**Selection of a crystal by longitudinal speed of sound from crystals of space group Immm**

The aim is to find, among 12 crystals of space group Immm, one with a longitudinal speed of sound of 5.8 km/s, within 0.1 km/s. Candidates are calculated one after the other with SevenNet-l3i5 in SevenNet 0.13.0. The table lists the mean nearest-neighbour distance of every candidate, taken from earlier calculations.

\begin{tabular}{lr}
\hline
candidate & mean nearest-neighbour distance (Å) \\
\hline
Zr2HfN3 & 2.2687 \\
HfTiV2O8 & 1.9641 \\
Co2Ir & 2.5342 \\
Zr2MoN3 & 2.2341 \\
CuAg2PtSn2 & 2.7684 \\
Co2Ni3Si10 & 2.3196 \\
LaCr2B6 & 1.9772 \\
MgZn3F8 & 2.0354 \\
Zr2ZnNiGe2 & 2.6080 \\
Zr2HfCN2 & 2.2839 \\
MoPb3O8 & 2.0543 \\
Ru3WO8 & 1.9469 \\
\hline
\end{tabular}

For crystals of space group Immm, earlier results link a larger mean nearest-neighbour distance to a lower longitudinal speed of sound in most cases. Candidates are chosen with this in mind. First, MoPb3O8 is calculated. Result: 4.1 km/s. Too low. A crystal with a smaller mean nearest-neighbour distance is chosen, HfTiV2O8 (1.9641 Å), and gives 7.7 km/s. The last two results define a straight line that reaches the target at a mean nearest-neighbour distance of about 2.0117 Å. The next candidate, MgZn3F8 (2.0354 Å), gives 5.8 km/s. This matches 5.8 km/s within the tolerance. The search ends here.